A target volume per atom among crystals that contain barium

Task: find, among 11 crystals that contain barium, a crystal whose volume per atom is 12.27 Å³ (tolerance 0.70 Å³). Method: PBEsol, program: VASP, one candidate per run.

The following table lists the mean atomic mass of the candidates, which is known beforehand.

| candidate | mean atomic mass (u) |
|---|---|
| BaCd (CsCl type) | 125 |
| Ba2SrZr3O9 (Cmm2) | 52 |
| Ba2RuBiO6 (Fm-3m) | 68 |
| BaCoCO2 (P4/mmm) | 48 |
| Ba2TaSbO6 (R-3) | 67 |
| BaMgC2O6 (R-3m) | 28 |
| Ba2Ca2ZnPd3O8 (P4/mmm) | 54 |
| BaSrPb2O6 (Fm-3m) | 74 |
| BaSn5 (P6/mmm) | 122 |
| Ba2BeO3 (Cmce) | 55 |
| BaCaZrHfO6 (Pmmm) | 54 |

In earlier results for crystals that contain barium, the mean atomic mass and the volume per atom mostly rise together: a higher mean atomic mass, a larger volume per atom. This trend guides the search among the candidates.

Ba2Ca2ZnPd3O8 is calculated first and gives 15.37 Å³.

To lower the result, BaCoCO2 is taken next, with a lower mean atomic mass of 48 u. It gives 12.36 Å³.

This is the crystal that was looked for. The search took two runs.